We search for the pressure at which the linear thermal expansion coefficient at 300 K of BeO (wurtzite) reaches 3.88 ×10⁻⁶/K within 0.06 ×10⁻⁶/K, using PBEsol calculations in VASP 6.6.1. The available settings are limited to 0, 3, 6 and 12 GPa.

Our starting point is 0 GPa, with a result of 4.34 ×10⁻⁶/K. Since the first run starts from the edge of the range and gives too high a value, the search can only move one way. The run with 3 GPa follows and gives 3.99 ×10⁻⁶/K. The direction is right but the step too small, so the next run uses 12 GPa and gives 3.17 ×10⁻⁶/K. The runs at 3 GPa and 12 GPa fall on either side of the target. We choose 6 GPa, between them, and find 3.68 ×10⁻⁶/K. Between 3 GPa and 6 GPa, two adjacent settings, the result passes the target of 3.88 ×10⁻⁶/K, but neither run lands within the tolerance. We report 3 GPa as the closest, with 3.99 ×10⁻⁶/K. Linear interpolation places the target at about 4.1 GPa.